## Using the thickness of a film with (010) faces to reach a target minimum direct gap for CsGeBr2Cl (Cm)

Using r2SCAN in GPAW, we will search for the thickness of a film with (010) faces at which the minimum direct gap of CsGeBr2Cl (Cm) comes to 3.428 eV, allowing a deviation of 0.060 eV. In this tutorial, the only settings we can run are 4, 8, 12 and 16 Å.

The first calculation, at 16 Å, gives 2.602 eV. At this point the search has one direction open: the first run used an end setting and its value was too low. So 8 Å is next, and it gives 3.458 eV. We are now within the tolerance, which ends the search after two runs.